I searched 12 crystals of space group Cm for a maximum zone-centre phonon frequency without LO shift of 721.9 cm⁻¹, allowing 20.0 cm⁻¹. The calculations were made with PET-OMAD-S in UPET 0.3.1, one candidate after another.

Earlier calculations provide the bulk modulus for all of the candidates, which I list here.

```
candidate    bulk modulus (GPa)
TiTa4NbC6                289.08
In4Sb3P                   45.80
W2MoSi4Ge2               199.94
Hf2TaVC2                 170.53
Ge11Sn                    59.66
Nb2MoSi4Ge2              162.36
Sc4AlInN6                202.40
SiGeSnN4                 230.84
Y2ScInN4                 165.34
Si8Ge3C                   82.63
Au2HgSnSe3S               34.32
TaVSi2Ge2                159.01
```

Among crystals of space group Cm, a higher bulk modulus has mostly gone together with a higher maximum zone-centre phonon frequency without LO shift in earlier results, and this guided the search.

1. For Nb2MoSi4Ge2, the first candidate, the result was 346.5 cm⁻¹.
2. Since this falls short of the target, I turned to a crystal with a higher bulk modulus, namely TiTa4NbC6 (289.08 GPa), and obtained 708.4 cm⁻¹.

That result identifies the crystal I was looking for, and no further candidates were examined.